## The maximum zone-centre phonon frequency without LO shift of crystals of space group R-3m and the choice of a candidate

This search covers 11 crystals of space group R-3m. The target is a maximum zone-centre phonon frequency without LO shift of 304 cm⁻¹, within 20 cm⁻¹, calculated with PET-OMat-S+D3(BJ) in UPET for one candidate at a time. The following table lists the mean atomic mass of each candidate, which is already known.

| candidate | mean atomic mass (u) |
|---|---|
| K2BrCl | 48.4 |
| MgPbN2 | 64.9 |
| BaTa2Nb2O11 | 53.8 |
| In2S3 | 65.2 |
| PbBi6S10 | 104.8 |
| Bi2TeS2 | 121.9 |
| Sb2Se3 | 96.1 |
| CoAgO2 | 49.7 |
| MgSc2Se4 | 61.4 |
| GaCuO2 | 41.3 |
| SrMgSe2 | 67.5 |

Previous calculations on crystals of space group R-3m show a tendency for the maximum zone-centre phonon frequency without LO shift to be lower when the mean atomic mass is higher, and this informs the selection.

The search begins with MgSc2Se4. Its maximum zone-centre phonon frequency without LO shift is calculated as 357 cm⁻¹.

This is too high, so a crystal with a higher mean atomic mass is taken next: SrMgSe2, whose mean atomic mass is 67.5 u. It gives 259 cm⁻¹.

A straight line through the last two results puts the target at a mean atomic mass of about 64.7 u. Of the candidates left, MgPbN2 comes nearest (64.9 u), and it gives 489 cm⁻¹.

The value lies above the target. The next candidate has a higher mean atomic mass: In2S3, at 65.2 u, which gives 292 cm⁻¹.

With the target at 304 cm⁻¹, this result is close enough, and the search concludes with this crystal.